## Finding the biaxial strain in the (10-10) plane that gives SiGe5N8 (R-3m) a target in-plane stress

The target here is an in-plane stress of 8.339 GPa for SiGe5N8 (R-3m), accepted within 1.000 GPa. Runs at different values of the biaxial strain in the (10-10) plane are calculated with MACE-MPA-0 in MACE until one meets it. Calculations are possible at -2, -1, +1 and +2 %. Settings in between these values are not covered.

The first run, at -2 %, gives -10.928 GPa. So far the value is too low. It is known that more stretching needs more tensile stress, and this points to +1 % as the next setting. The run there returns 4.667 GPa. From the last two runs, a linear estimate puts the target at about +1.7 %. The run is made at +2 %, the nearest available setting, and gives 8.909 GPa. That is close enough to the target of 8.339 GPa, and the search stops after three runs.